Target: a density of 3.777 g/cm³ for BaAlSiH (P3m1), within 0.004 g/cm³. To get there, the biaxial strain in the (0001) plane is changed and each run is calculated in UPET with PET-MAD-S 1.6. Calculations are limited to -1, -0.5, 0, +0.5 and +1 %.

At 0 % the result is 3.796 g/cm³. Current value too high. As stretching a crystal usually lowers its density, +0.5 % is the setting to try now. It gives 3.775 g/cm³. Target reached, and the search ends after two runs.